Calculations with PET-MAD-S 1.6 in UPET are used to find at which biaxial strain in the (100) plane the density of TiAl2Ni (Pmc2_1) comes to 4.58 g/cm³, within 0.01 g/cm³. The available settings are 0, +1, +2 and +3 %. No other settings can be run.

First run: 0 %, giving 4.69 g/cm³. So far the value is too high. We know that stretching a crystal usually lowers its density. The search therefore moves to +1 % and obtains 4.63 g/cm³. Drawing a straight line through the last two results gives about +1.8 %. At +2 %, the nearest setting, the result is 4.58 g/cm³. This lies within the tolerance. The search stops here, after three runs.

Table of all runs, in the order carried out:

```
strain (%)  density (g/cm³)
0                      4.69
1                      4.63
2                      4.58
```